We look among 11 films that contain silver for one whose electron affinity is 3.0 eV, to within 0.1 eV. Each candidate is calculated separately with r2SCAN in VASP. For every candidate, the mean nearest-neighbour distance is available from earlier calculations. They are listed below.

| candidate | crystal structure | film | mean nearest-neighbour distance (Å) |
|---|---|---|---|
| AgGaS2(110) | I-42d | 4.1 Å | 2.267 |
| AgInTe2(110) | I-42d | 6.8 Å | 2.750 |
| BaAgAs(11-20) | P6_3/mmc | 4.5 Å | 2.778 |
| BaAg2SnS4(010) | I222 | 10.7 Å | 2.516 |
| Zn2AgBO4(100) | I-42m | 7.1 Å | 1.700 |
| AgPbAsS3(001) | P2_1/c | 10.8 Å | 2.403 |
| InAgS2(110) | I-42d | 4.2 Å | 2.419 |
| GaAgO2(11-20) | R-3m | 9.0 Å | 1.961 |
| Ag2O(111) | Pn-3m | 5.6 Å | 2.063 |
| KAgBr2(10-10) | P-3m1 | 11.0 Å | 2.940 |
| LuAgSe2(001) | P2_12_12_1 | 20.1 Å | 2.674 |

Among films that contain silver, a larger mean nearest-neighbour distance has mostly gone with a smaller electron affinity in earlier results, so the search uses that.

We start with GaAgO2(11-20), which gives 4.3 eV. Too high. So next a crystal with a larger mean nearest-neighbour distance: BaAg2SnS4(010), whose mean nearest-neighbour distance is 2.516 Å. It gives 4.0 eV. The result is above the target, so we move to a larger mean nearest-neighbour distance. KAgBr2(10-10) has 2.940 Å and gives 3.0 eV. So this is the crystal we were looking for.